Question: which of 12 crystals that contain tin has a shear modulus of 24.5 GPa, within 2.0 GPa? The shear modulus is calculated for one candidate at a time with LDA in CP2K.

Earlier calculations give the following formation energy for the candidates.

| candidate | formation energy (eV/atom) |
|---|---|
| Sn4TeSeS6 (R3m) | -0.401 |
| GeSn2C (R3m) | 0.719 |
| Si5Sn3 (P-43m) | 0.133 |
| TiSnSeS3 (P3m1) | -0.906 |
| SnC7 (P-43m) | 1.268 |
| Zr2TiSnS8 (P2/m) | -1.350 |
| Ni2Sn (P6_3/mmc) | -0.089 |
| Sn2CO6 (C2) | -1.428 |
| GeSn (zinc blende) | 0.044 |
| Ge2SnS3 (P3m1) | -0.380 |
| Si2SnC (I-42d) | 0.319 |
| Cu3Ag3Sn2 (Pmm2) | 0.070 |

The choice of candidate relies on earlier results for crystals that contain tin, in which a higher formation energy mostly came with a higher shear modulus.

1. First run on Ni2Sn: 43.2 GPa.
2. Since the value is above the target, Ge2SnS3 follows, with its lower formation energy of -0.380 eV/atom. It gives 31.7 GPa.
3. Linear estimate from the last two results: formation energy about -0.562 eV/atom. Closest remaining candidate Sn4TeSeS6 (-0.401 eV/atom) gives 25.7 GPa.

The target was 24.5 GPa, and this crystal meets it. Search stopped after three runs.